Our question concerns Mo (bcc): what share of Mo replaced by Fe brings its net spin moment per atom to 2.29 μB, give or take 0.09 μB? To find out, we run PBE calculations in Quantum ESPRESSO. For this task, the runs have been set up at 25, 50, 75 and 100 % and at no other settings.

The first calculation, at 50 %, yields 0.99 μB.
The value lies below the target. Since one run does not show the direction, we try 25 % next, which gives 0.52 μB.
Because the result moved away from the target, we switch to the opposite side and run at 100 %, which gives 2.24 μB.
This result is within the tolerance, which completes the search.